## Search over biaxial strain in the (001) plane for a prescribed mean nearest-neighbour distance of Mg2SiSnN4 (C2)

We sought the biaxial strain in the (001) plane at which the mean nearest-neighbour distance of Mg2SiSnN4 (C2) reaches 1.929 Å, within 0.001 Å, using PBE calculations in VASP 6.6.1. Runs are available at 0, +1.2, +2.4 and +3.6 % and at no other settings.

The initial setting of 0 % results in 1.907 Å. Given that stretching a crystal usually moves its atoms apart, and that the value found so far is too low, the search continues at +2.4 %. The result there is 1.922 Å. The last two values, joined by a straight line, point to about +3.5 %. Since +3.6 % is the closest available setting, it was used next and gives 1.929 Å. This meets the target within the tolerance, and the search is therefore complete.

All runs described above are summarised below, in the order in which they were performed.

```
strain (%)  mean nearest-neighbour distance (Å)
0                                         1.907
2.4                                       1.922
3.6                                       1.929
```